At which biaxial strain in the (110) plane does the band gap of Ba2TiSnO6 (P4/mmm) reach 2.17 eV, within 0.03 eV? Calculations with PBEsol in VASP answer this. The calculations can be done at -3, -1.5, 0, +1.5 and +3 % only.

First, a run at 0 %. It gives 2.38 eV.

This lies above the target. To learn which way to go, a second run follows at +1.5 %. It yields 2.19 eV.

This is close enough to the target of 2.17 eV. The search stops here.